Finding a crystal with a given band gap among crystals that contain indium

Task: among 9 crystals that contain indium, find one whose band gap is 1.81 eV, within 0.09 eV. Candidates are computed one after another. We use HSE03 in VASP. The geometry of each crystal was first relaxed with r2SCAN. The mean atomic mass is known for all candidates. The table gives it.

```
candidate     structure  mean atomic mass (u)
AlGaInP3           P3m1                  50.7
In5As4P            Imm2                  90.5
MgAl2In2CdS8       Imm2                  48.3
InAgW2O8           P2/c                  59.9
AlGa2InSb4           Cm                  96.0
AlIn3N4              Pc                  53.4
YScIn2N4           P4mm                  52.4
AlGaIn2P4           R3m                  56.3
Ga3InAs4           P3m1                  78.0
```

We limit the rule to crystals that contain indium. For these, earlier results show that a higher mean atomic mass mostly means a smaller band gap. The next candidate is chosen accordingly.

The first calculation is for YScIn2N4. It yields 1.45 eV. The value falls short of the target. We pick a lower mean atomic mass. MgAl2In2CdS8 has 48.3 u and yields 2.59 eV. Draw a straight line through the last two points. It meets the target near a mean atomic mass of 51.1 u. AlGaInP3 is closest, at 50.7 u, and yields 1.79 eV. That is the crystal we wanted. The search took three runs.